Runs with PBEsol in the unnamed plane-wave code are used to find the biaxial strain in the (0001) plane at which Li2AuP (P6_3/mmc) has a volume per atom of 14.7 Å³, to within 0.1 Å³. Calculations are available only at the following settings: -1.2, 0, +1.2 and +2.4 %.

Starting at 0 %, the result is 15.0 Å³. The next run uses -1.2 % and gives 14.7 Å³. This choice follows from the value so far being too high, since stretching a crystal usually gives it more volume. This value is acceptable, being within the tolerance, and the search concludes with two runs in all.